The aim is to find the biaxial strain in the (001) plane that brings the volume per atom of VPd3 (I4/mmm) to 14.66 Å³, within a tolerance of 0.01 Å³. The calculations are carried out with MEAM in LAMMPS. No settings other than -1, 0, +1 and +2 % could be computed in this series.

A first calculation was made at 0 %. It gave 14.51 Å³. Given that stretching a crystal usually gives it more volume, a value that is too low indicates on which side the next setting should lie. Accordingly, +1 % was chosen and gave 14.57 Å³.

A linear estimate from the last two results places the target near +2.5 %. The run at +2 %, the closest setting available, gave 14.65 Å³. This result falls within the accepted tolerance around the target of 14.66 Å³. No further setting was tested.